## Candidates from crystals of space group R3m with a prescribed elastic constant C33

The aim of this search is to identify, among 9 crystals of space group R3m, one whose elastic constant C33 equals 44.00 GPa to within 2.00 GPa. Each candidate was calculated individually with UPET 0.3.1 at the PET-MAD-S 1.6+D3(BJ) level.

The following table lists, for each candidate, the volume per atom established in earlier calculations.

| candidate | volume per atom (Å³) |
|---|---|
| Al2Ga2InAs5 | 23.58 |
| BaCaNCl | 22.64 |
| In5As3P2 | 26.91 |
| Ga5Sb2P3 | 23.13 |
| Ga5AsP4 | 20.39 |
| Zn2Cd3Te3S2 | 27.92 |
| Zn2CdHgSe4 | 25.45 |
| In8As5P3 | 26.97 |
| ZnCdAsI | 30.09 |

The choice of the next candidate draws on earlier results for crystals of space group R3m, in which a larger volume per atom was mostly accompanied by a lower elastic constant C33. The calculation for Ga5AsP4, the first candidate, gives 162.03 GPa. Being above the target, this result points to a larger volume per atom. ZnCdAsI, with 30.09 Å³, was therefore calculated next and gives 45.14 GPa. This crystal is therefore the one sought, and the search ends here.